The aim is to find the biaxial strain in the (001) plane for which OsSbSe (P2_1/c) has a mean nearest-neighbour distance of 2.517 Å, with a tolerance of 0.001 Å. Each run is a calculation with CHGNet 0.3.0 in the chgnet package. Calculations are available only at the following settings: 0, +0.8, +1.6 and +2.4 %.

At +2.4 %, the first run gives 2.513 Å. The first run was made at an extreme setting, and the result was below the target. Only one side of the range is left to try. With +0.8 % the value is 2.523 Å. A straight line through the last two runs reaches the target at about +1.76 %. The nearest setting available is +1.6 %, which gives 2.517 Å. This is within the tolerance, so the search stops here.